Candidates among crystals of two elements for a wanted volume per atom

The target was a volume per atom of 18.119 Å³, within 0.500 Å³. The candidates were 9 crystals of two elements. I calculated one at a time, with LDA in GPAW.

Here are the candidates with their known mean atomic masses:

| candidate | structure | mean atomic mass (u) |
|---|---|---|
| MoO2 | P4_2/mnm | 43 |
| NbB2 | P6/mmm | 38 |
| AlPd | P2_13 | 67 |
| GaN | NiAs type | 42 |
| Ta3Be2 | P4/mbm | 112 |
| HfSe2 | CdI2 type | 112 |
| RhSn | NiAs type | 111 |
| SiGe2 | Pmn2_1 | 58 |
| RuSi2 | fluorite | 52 |

For crystals of two elements, earlier results show a clear trend. A higher mean atomic mass usually means a larger volume per atom. So I picked candidates with that in mind.

The first candidate was RuSi2. Its volume per atom came out at 14.684 Å³.

The value was too low, so the next candidate needed a higher mean atomic mass. AlPd has 67 u. Its result was 13.943 Å³.

That didn't follow the rule. The result for AlPd moved away from the target, so more than mean atomic mass matters here. I kept going. Being too low, the result points towards a higher mean atomic mass, so RhSn is tried next. Its mean atomic mass is 111 u, and it yields 18.339 Å³.

This one fits, so I stopped here.